# Search of crystals of space group Cm for a target density

This memo records a search among 12 crystals of space group Cm for a density of 4.35 g/cm³ within 0.10 g/cm³, calculating one candidate at a time with PW91 in SIESTA. The table below gives the mean atomic mass of every candidate, which is known beforehand.

```
candidate,mean atomic mass (u)
ZnBe2Cd4HgSe8,85
ScAl3O6,22
Al4As3P,45
ScGa3O6,35
Ga4As3P,67
SiSn,73
In4As3P,89
Mg6ZnCdO8,28
Si5Ge5Sn2,62
Zr2SiGe3,71
CdSn3O4,67
La6MgIn,122
```

Guide for crystals of space group Cm: a higher mean atomic mass mostly means a higher density, according to earlier results. ScAl3O6 is calculated first. Its density is 3.49 g/cm³. The last value is too low. Moving to a higher mean atomic mass, the next candidate is Al4As3P, with 45 u. It gives 3.27 g/cm³. The result for Al4As3P moved away from the target, contrary to the rule of thumb. The mean atomic mass is therefore not the only factor. The search continues. To raise the value, a crystal with a higher mean atomic mass is taken: SiSn, at 73 u. Its result is 4.32 g/cm³. This is the crystal sought, and the search ends.